**Search for the biaxial strain in the (001) plane that gives BaTiO3 (P4mm) the wanted electronic permittivity**

At which biaxial strain in the (001) plane does the electronic permittivity of BaTiO3 (P4mm) reach 5.48, within 0.03? This was determined with PBE calculations in VASP 6.6.1. At -3.6, -2.4, -1.2 and 0 %, and at no other setting, runs could be performed.

The search begins at 0 %, where the result is 5.83.
At the outermost setting the value already exceeded the target, which leaves settings on one side only. Of these, -2.4 % is run next, with a result of 5.50.
That is close enough to 5.48, and the search concludes after two runs.